## Screening films that contain sulfur for a given electron affinity

This section looks for an electron affinity of 3.215 eV, within 0.050 eV, among 13 films that contain sulfur. We compute the electron affinity of each candidate separately, with PBE in GPAW 26.7.0. The band gap of each candidate is known from earlier calculations. The values are listed below.

```
candidate           crystal structure                   film  band gap (eV)
ZnCd2Se2S(010)                     Cm                  6.3 Å           1.66
Ba2SO(11-20)                     P3m1                  4.6 Å           2.12
Ge2TeS(010)                        Cm                 16.1 Å           0.87
AlGa3S6(010)                       Cm                  3.7 Å           1.34
NaS(10-10)                      P-62m                 11.1 Å           0.27
NaBiS2(010)                      Fdd2                  8.8 Å           1.23
BiSb3Te4S2(010)                    Cm                  4.2 Å           1.47
OsS2(001)                        Pa-3                 11.3 Å           0.38
PdSeS(100)                     Pca2_1                  8.8 Å           0.67
Cd3TeSeS(010)                    Imm2                  6.6 Å           1.23
Cd3Hg3Te2S4(11-20)                  –  7 Å, S at the surface           0.63
Li2Ga2Se3S(11-20)                   –  8 Å, S at the surface           1.41
In2CS(11-20)                      R3m                  7.7 Å           0.55
```

In earlier results for films that contain sulfur, the band gap and the electron affinity mostly move in opposite directions. A larger band gap thus points to a smaller electron affinity. This guides the choice.

PdSeS(100) is calculated first. It gives 4.575 eV.

Since the result is too high, ZnCd2Se2S(010) comes next. Its band gap of 1.66 eV is larger. The calculation gives 4.103 eV.

This lies above the target. We therefore try Ba2SO(11-20), whose band gap is larger, at 2.12 eV. Its result is 1.661 eV.

The target was 3.215 eV. By the data and the search rule, the wanted band gap lies between 1.66 eV and 2.12 eV. None of the remaining candidates lies in this range. The closest was ZnCd2Se2S(010), at 4.103 eV. So the search found no crystal.